Searching crystals that contain nickel for a target density of states near the Fermi level

One at a time, 8 crystals that contain nickel are calculated with r2SCAN+SOC in the unnamed code until one shows a density of states near the Fermi level of 0.75 states/eV per atom, within 0.01 states/eV per atom. For each candidate, earlier calculations give the mean nearest-neighbour distance shown in the table.

| candidate | structure | mean nearest-neighbour distance (Å) |
|---|---|---|
| Ni3Sn | P6_3/mmc | 2.539 |
| NiBi | NiAs type | 2.670 |
| Ni3Sb | P6_3/mmc | 2.566 |
| Ti2NiMo | P4/mmm | 2.662 |
| SrNi2Ge2 | I4/mmm | 2.539 |
| Ni3Ge | P6_3/mmc | 2.484 |
| Ni3Si | P6_3/mmc | 2.428 |
| NiGe | Pnma | 2.324 |

Earlier results for crystals that contain nickel show that those with a larger mean nearest-neighbour distance mostly have a higher density of states near the Fermi level, which guides the choice among these candidates. The first candidate is Ti2NiMo, and its density of states near the Fermi level comes out as 0.89 states/eV per atom. Since the result is too high, the next candidate has a smaller mean nearest-neighbour distance. This is Ni3Sb, at 2.566 Å, and it gives 0.75 states/eV per atom. The crystal thus meets the target within the tolerance, and the search ended.